Our task is to find a crystal. It should have a band gap of 2.806 eV, within 0.050 eV. The candidates are 8 crystals of space group Ama2, and we calculate them one by one with PBE0 in VASP. Keep in mind how the structures were prepared. They were relaxed earlier with r2SCAN. Each candidate has a known mean atomic mass. The following table lists them.

```
candidate   mean atomic mass (u)
MgAg2SnS4                  60.87
Cu2HgSiTe4                108.27
ZnAg2SnS4                  66.01
GaInCdS4                   60.74
Ag2HgSnS4                  82.91
In2CdS4                    67.18
Ga2CdS4                    54.30
CdAg2SnS4                  71.89
```

The mean atomic mass is a good guide here. For crystals of space group Ama2, earlier results show that a higher mean atomic mass mostly means a smaller band gap. We choose candidates with this in mind.

1. The first candidate is Ag2HgSnS4. Its band gap comes out as 1.339 eV.
2. This falls short of the target. Next we look for a lower mean atomic mass. We take Ga2CdS4, whose mean atomic mass is 54.30 u. It yields 2.789 eV.

The result for Ga2CdS4 is 2.789 eV. That lies within the tolerance. The search ends here.